Out of 13 crystals of space group P4/mmm, which one has a longitudinal speed of sound of 6.1 km/s, within 0.1 km/s? We calculate longitudinal speed of sound one candidate at a time with PBEsol in the unnamed code. Let's start from what we have: the mean nearest-neighbour distance of every candidate, known from earlier calculations.

\begin{tabular}{lr}
\hline
candidate & mean nearest-neighbour distance (Å) \\
\hline
Al6Cu3PtRu2 & 2.57 \\
NbRu & 2.72 \\
BaSrTa2O6 & 2.18 \\
AlRh2W & 2.60 \\
PtWMo2 & 2.77 \\
Al2PtIr & 2.62 \\
Th2AsP & 3.08 \\
NiCu2Pt & 2.57 \\
ZrHfTi2N4 & 2.18 \\
In2Rh & 2.73 \\
Al5CuWMo & 2.65 \\
MgPbSeS & 2.83 \\
CoPt & 2.63 \\
\hline
\end{tabular}

In crystals of space group P4/mmm, the trend from earlier results is that the longitudinal speed of sound is mostly lower where the mean nearest-neighbour distance is larger. We'll let that guide the choice. Starting with Th2AsP, the result is 4.1 km/s. Too low. Next is Al2PtIr, whose mean nearest-neighbour distance is smaller at 2.62 Å, and it gives 5.1 km/s. Since the result is below the target, we pick Al6Cu3PtRu2 with its smaller mean nearest-neighbour distance of 2.57 Å. That gives 5.8 km/s. This is too low. A crystal with a smaller mean nearest-neighbour distance is next. This is BaSrTa2O6, with a mean nearest-neighbour distance of 2.18 Å. It gives 6.1 km/s. This crystal fits, and the search ends after four runs.